For ScAl (CsCl type), the biaxial strain in the (001) plane giving a mean nearest-neighbour distance of 2.9431 Å within 0.0010 Å is located with PBE calculations in CP2K. Runs are restricted to -2.4, -1.2, 0, +1.2 and +2.4 %, and no other settings can be used.

Starting at 0 %, the result is 2.9261 Å. It is known that stretching a crystal usually moves its atoms apart. With the current value too low, +1.2 % was therefore chosen next, and 2.9330 Å was obtained. A straight line through the last two runs reaches the target at about +3.0 %. The nearest available setting is +2.4 %, which gives 2.9429 Å. With this, 2.9431 Å is matched within the tolerance after three runs, and the search is closed.